The biaxial strain in the (100) plane at which Ba2HfTiO6 (P4/mmm) reaches a chosen mean nearest-neighbour distance

Using LDA in the unnamed code, we calculate the mean nearest-neighbour distance of Ba2HfTiO6 (P4/mmm) at several values of the biaxial strain in the (100) plane until it reaches 2.157 Å, within 0.001 Å. Calculations are available only at 0, +0.75, +1.5 and +2.25 %, so the answer has to be chosen from among these settings.

A first calculation at +0.75 % yields 2.152 Å. As the value we have is too low, we use the fact that stretching a crystal usually moves its atoms apart to decide where to go next. This points to +1.5 %, for which the calculation gives 2.157 Å. Since this lies within the tolerance of the target value, we stop here, having made two runs in total.